### Search among crystals that contain zinc for a given band gap

This section searches 9 crystals that contain zinc for one with a band gap of 6.95 eV to within 0.20 eV, calculating the band gap of each candidate in turn with M06-2X in VASP. The calculations used structures previously relaxed with HSE06.

Each candidate is listed with its mean atomic mass, which is already known.

| candidate | structure | mean atomic mass (u) |
|---|---|---|
| ZnSiSb2 | I-42d | 84.25 |
| MgZnC2N4 | I2_12_12_1 | 21.22 |
| ZnSnO3 | I4/mcm | 46.42 |
| ZnCN2 | I-42d | 26.35 |
| ZnSiSbAs | I2_12_12_1 | 72.54 |
| ZnSiAs2 | I-42d | 60.83 |
| ZnSiSbAs | C2 | 72.54 |
| ZnSiSbAs | Pc | 72.54 |
| MgZn3C4N8 | C2 | 23.78 |

Among crystals that contain zinc, a higher mean atomic mass mostly goes with a smaller band gap, according to earlier results. The choice of the next candidate follows this trend.

First, MgZnC2N4 is calculated, giving 7.17 eV.

Above target, so the next choice is MgZn3C4N8, with a higher mean atomic mass of 23.78 u. It yields 7.05 eV.

With a deviation from 6.95 eV inside the tolerance, this crystal is the one sought.